# Which of the crystals of space group P4/mmm that contain copper meets a target elastic constant C13

One at a time, 13 crystals of space group P4/mmm that contain copper are calculated with SevenNet-l3i5 in SevenNet until one reaches an elastic constant C13 of 155.93 GPa, within 7.00 GPa. The table lists the formation energy for each candidate, taken from earlier calculations.

```
candidate   formation energy (eV/atom)
CdCuO2                           -0.69
Sc2V2CuIr                        -0.17
SrCaCu2Se4                       -0.94
SrCaCu2O4                        -1.75
LiCuBr2                          -0.87
NbAl5CuW                         -0.21
Al8NiCuW2                        -0.16
CuIr                              0.28
FeCu3                             0.07
Al4CoCu2Rh                       -0.56
Co2NiCu3                          0.10
SrCaCu2S4                        -1.03
CuRu3                             0.17
```

Within crystals of space group P4/mmm that contain copper, earlier results indicate that the elastic constant C13 is mostly higher where the formation energy is higher. This guides which candidate comes next.

1. The first run, on CuIr, yields 194.56 GPa.
2. Too high, so the search moves to a lower formation energy and takes FeCu3 (0.07 eV/atom), which yields 153.47 GPa.

This is the crystal the search was looking for.